This search concerned the thickness of a film with (001) faces needed for SiO2 (rutile) to reach an electron affinity of 4.40 eV, within 0.04 eV. The electron affinity was calculated with PBE, using the unnamed code. Runs could be performed only at 4, 8.1, 12.1 and 16.2 Å.

The first value obtained, at 12.1 Å, was 4.26 eV.

The value lay below the target, but one run did not indicate the direction of change. A second run at 8.1 Å gave 4.37 eV.

The result lay within the tolerance of the target, so the search for 4.40 eV was complete after two runs.